## Finding the pressure that gives GeSnSeS (R3m) a target volume per atom

The aim is to find the pressure at which GeSnSeS (R3m) has a volume per atom of 22.05 Å³, to within 0.10 Å³. Calculations use PBEsol in the unnamed plane-wave code. The available settings are 0, 2, 4 and 8 GPa. No other settings can be run.

The first run, at 0 GPa, gives 22.81 Å³. The last result is too high, and pressure lowers the volume per atom. The next setting is 4 GPa. It yields 21.34 Å³. A straight line through the last two runs reaches the target at about 2.1 GPa. The nearest available setting is 2 GPa. It gives 21.99 Å³. That is close enough to 22.05 Å³. No further runs are needed.